We screened 12 crystals that contain tin for a formation energy of −1.8332 eV/atom, within 0.0700 eV/atom, by calculating one candidate at a time with MACE-MPA-0 in MACE. Earlier calculations had provided the volume per atom for every candidate, as summarised in the following table.

| candidate | volume per atom (Å³) |
|---|---|
| Ni4CuAgSn2 (R-3m) | 14.05 |
| Pd4GeSn (P-6m2) | 16.42 |
| Mg3Sn3Se2S4 (P2/m) | 23.35 |
| Si18GeSn (Cm) | 21.26 |
| GdGeSn (I-4m2) | 25.68 |
| InSnPS6 (R3) | 21.27 |
| CdSnSb2 (I-42d) | 35.90 |
| GeSn3O8 (P2/m) | 11.83 |
| Si3Sn (P3m1) | 23.96 |
| CoNi3Cu2Sn6 (P-3m1) | 18.02 |
| ZnIn2SnO6 (P-6m2) | 13.19 |
| Zr2HfSnO8 (Amm2) | 11.67 |

Earlier results for crystals that contain tin showed that those with a larger volume per atom mostly had a higher formation energy. This trend guided the choice of candidates. We began with InSnPS6, which gave −0.1638 eV/atom. As the result was too high, Zr2HfSnO8 followed, with a smaller volume per atom of 11.67 Å³. It gave −3.0733 eV/atom. The last two results, joined by a straight line, pointed to a volume per atom of about 15.76 Å³. Among those left, Pd4GeSn was closest at 16.42 Å³, and it gave −0.4436 eV/atom. A linear estimate based on the last two results gave a volume per atom of about 13.91 Å³. The candidate Ni4CuAgSn2, with 14.05 Å³, was closest and resulted in −0.0887 eV/atom. The calculation for Ni4CuAgSn2 departed from the rule of thumb and moved the result away from the target, showing that more than the volume per atom mattered. We continued the search. As the result was too high, GeSn3O8 followed, with a smaller volume per atom of 11.83 Å³. It gave −1.7847 eV/atom. This value fell within the tolerance, so the crystal was accepted and the search was concluded.